The aim is to find the pressure at which TiBiO3 (cubic perovskite) has a density of 8.419 g/cm³, within 0.010 g/cm³. The density is calculated with PBEsol in Quantum ESPRESSO. Runs are possible only at the following settings: 0, 2, 4 and 6 GPa.

Run 1 is made at 4 GPa. Result: 8.582 g/cm³.

The current value is too high. Since pressure raises the density, the next run moves to 2 GPa, which gives 8.499 g/cm³.

A straight line through the two latest results gives about 0.1 GPa. The nearest setting that can be used is 0 GPa. It gives 8.414 g/cm³.

With this result inside the tolerance of the target, the search is complete.